### Searching crystals that contain oxygen for a wanted density

The task is to find a crystal among 12 crystals that contain oxygen whose density is 2.4 g/cm³. A deviation of 0.3 g/cm³ is allowed. We calculate one candidate after another with PET-OMat-S in UPET. The mean atomic mass is already known for each candidate. The table lists it.

| candidate | mean atomic mass (u) |
|---|---|
| HfSnO4 (R-3m) | 60 |
| HfV3O8 (Cmmm) | 38 |
| Ti2VWO8 (C2/m) | 38 |
| VSi2BiO8 (I-4m2) | 37 |
| LuTaO4 (C2/c) | 70 |
| FePO4 (P6_422) | 25 |
| RbTaO3 (cubic perovskite) | 63 |
| KSbP2O8 (R-3) | 29 |
| LaO (rock salt) | 77 |
| BeSO4 (I-4) | 18 |
| YCd4PO4 (P4/mmm) | 63 |
| YZr4O10 (I4/m) | 41 |

Earlier results for crystals that contain oxygen show a trend. Those with a higher mean atomic mass mostly have a higher density. We use this to choose the next candidate.

We begin with KSbP2O8, which gives 3.3 g/cm³. The last result is too high. We therefore try FePO4, whose mean atomic mass of 25 u is lower. This gives 2.5 g/cm³. This is the crystal we were looking for. The search stops here.